Using evGW0@r2SCAN in VASP 6.6.1, we calculate the band gap of 16 crystals that contain oxygen one by one until we find a band gap of 6.7 eV within 0.2 eV. Before the calculations, all structures were relaxed with a different method, PBEsol. For each candidate we already have the mean atomic mass, which is shown here.

```
candidate   structure  mean atomic mass (u)
Al2O3          I4/mmm                 20.39
MgAlGaO4         Imma                 26.43
BiO2             C2/c                 80.33
SbO2             C2/c                 51.25
NiO              R-3m                 37.35
SrMnWO6          P312                 46.93
LiGaO2           R-3m                 27.17
Ca2Hf2S3O3       Fmm2                 58.13
Ca2Ti2S3O3       Fmm2                 32.01
Zn2GeO4        spinel                 38.20
BaPtO3         P6_3mc                 76.08
Al2O3            Cmcm                 20.39
LaSO             Cmce                 62.32
Ba2NiPtO6        P3m1                 62.44
SrMnSeO6         P312                 35.28
Li3Al2GaO6       C2/m                 20.04
```

In earlier work on crystals that contain oxygen, crystals with a higher mean atomic mass mostly had a smaller band gap. We rely on this trend, within crystals that contain oxygen, to pick the next candidate. The first calculation, for SrMnSeO6, gives 3.5 eV. With the value too low, the next choice is Li3Al2GaO6, which has a lower mean atomic mass of 20.04 u and gives 8.4 eV. From the last two results, a linear estimate gives a mean atomic mass of about 25.33 u. Among the crystals not yet calculated, MgAlGaO4 is closest with 26.43 u. Its result is 6.8 eV. This crystal matches the target of 6.7 eV, and the search ends after three runs.